Identifying a crystal of suitable mean nearest-neighbour distance among crystals that contain tungsten

Among 9 crystals that contain tungsten, the aim is to find one whose mean nearest-neighbour distance equals 2.74 Å to within 0.03 Å. Candidates are calculated one after another with r2SCAN in VASP. For all candidates, the mean atomic mass is already available, as listed below.

```
candidate                 mean atomic mass (u)
Hf2WMoN4 (C2/m)                          86.60
HfWC (P3m1)                             124.78
Ti2PtW (P4/mmm)                         118.66
VWB2 (Amm2)                              64.10
Ca3WO6 (P2_1/c)                          40.01
YWN3 (C2/c)                              62.95
LiWO3 (cubic perovskite)                 47.76
WMoO6 (P4/nmm)                           46.97
Ta2W4Mo (R-3m)                          170.46
```

The choice of candidates is guided by earlier results for crystals that contain tungsten, in which a higher mean atomic mass mostly coincides with a larger mean nearest-neighbour distance.

The first candidate is Hf2WMoN4, with a mean nearest-neighbour distance of 2.22 Å.

This result is too low, so the next candidate has a higher mean atomic mass: Ta2W4Mo, with 170.46 u. It gives 2.73 Å.

This crystal matches the target 2.74 Å, so the search stops here after two runs.